The task was to find a crystal with a formation energy of -0.4826 eV/atom, within 0.1000 eV/atom, among 13 crystals that contain aluminium. Calculations used PBEsol in SIESTA 5.4.2, one crystal after another.

Each candidate had a volume per atom from previous calculations. These values are listed below.

| candidate | volume per atom (Å³) |
|---|---|
| Al4SbAs2P (Cm) | 23.96 |
| Zn2Al5 (C2/m) | 15.52 |
| Al3GaIn2As6 (C2) | 24.82 |
| Hf6AlC7 (R-3m) | 11.97 |
| Al2O3 (R-3) | 9.05 |
| ScAl3 (Cu3Au type) | 16.87 |
| Al5In2 (C2/m) | 19.41 |
| Sr5AlAg4 (P4/mmm) | 27.81 |
| ScAlGaInO6 (R3) | 10.51 |
| Li2AlGaO4 (C222_1) | 10.98 |
| AlGaAsP (Cm) | 21.79 |
| SrMg2Al2 (Cm) | 25.43 |
| Al2CoRu (P4/mmm) | 12.38 |

For crystals that contain aluminium, earlier data linked volume per atom and formation energy. A larger volume per atom mostly came with a higher formation energy. That guided which candidate we tried.

First came Al3GaIn2As6. Its formation energy was -0.3383 eV/atom. This was too high. We picked Al4SbAs2P, with a smaller volume per atom of 23.96 Å³. The result was -0.3733 eV/atom. The result was above the target. We chose AlGaAsP, whose volume per atom was smaller at 21.79 Å³. It gave -0.4281 eV/atom. The crystal matched the target. We stopped here.